This search finds the biaxial strain in the (001) plane for which LiInTe2 (I-42d) reaches a band gap of 1.98 eV, with a tolerance of 0.01 eV. Runs use LAK in VASP 6.6.1. Structural relaxation was done separately, with PBE, before these runs. Permitted settings for the runs are 0, +1.5, +3 and +4.5 %. Intermediate values are not available.

A first calculation at 0 % yields 2.06 eV.

The first run already used a setting at the end of the range, and its value came out too high. That leaves only the settings on one side of it, so the next run uses +3 %. It gives 1.98 eV.

This is close enough to 1.98 eV. The search is complete.